Among crystals that contain selenium: which crystal has the minimum direct gap we need

Which of 11 crystals that contain selenium has a minimum direct gap of 1.256 eV, within 0.100 eV? We calculate the minimum direct gap with AM05 in VASP, one candidate at a time. We did not relax the structures with the same method. That step was done with r2SCAN.

The mean atomic mass is already known for every candidate. Here it is:

| candidate | mean atomic mass (u) |
|---|---|
| ZnCdSe2 (P-4m2) | 83.9 |
| TlAgSe (Pnma) | 130.4 |
| CaSeO4 (I4_1/a) | 30.5 |
| Pb3Se2S (Immm) | 135.3 |
| Sr2Li2SeSF2 (P4mm) | 42.3 |
| La2ScAlSe6 (Fm-3m) | 82.4 |
| SeO2 (P2_12_12_1) | 37.0 |
| Ba3In2Se3O3 (Imm2) | 84.2 |
| ZrHf2SnSe8 (I-42m) | 99.9 |
| Sr2Au2SeSF2 (P4mm) | 89.8 |
| MgCd5Te4Se2 (P3m1) | 104.6 |

Earlier results give us a rule of thumb for crystals that contain selenium. When the mean atomic mass is higher, the minimum direct gap is mostly smaller. This guides which candidate we try. First candidate: Ba3In2Se3O3. Its minimum direct gap is 0.516 eV. Too low. The next candidate should have a lower mean atomic mass. We choose La2ScAlSe6, whose mean atomic mass is 82.4 u, and get 0.809 eV. That is too low. So next we pick a crystal with a lower mean atomic mass: Sr2Li2SeSF2, at 42.3 u. It gives 3.280 eV. So far the results point to a window. The wanted crystal should have its mean atomic mass between 42.3 u and 82.4 u. That follows from the data and from the rule we searched by. But no untried candidate sits in that window, so the search closes empty. Closest so far: La2ScAlSe6, with 0.809 eV.